For TaReMo2S8 (Pmm2), the biaxial strain in the (010) plane was sought at which the density equalled 6.44 g/cm³ to within 0.01 g/cm³. The density was calculated with rev-vdW-DF2 using VASP 6.6.1. Runs were possible only at the following settings: -1.5, -1, -0.5 and 0 %.

The first run, at 0 %, gave 6.33 g/cm³.

The current value was too low, and because stretching a crystal usually lowers its density, the search turned to the side this implied. At -1 % the result was 6.45 g/cm³.

As this was within the tolerance, the search stopped at that point.

From interpolation between the results, the value of 6.44 g/cm³ itself would be obtained at roughly -0.917 %.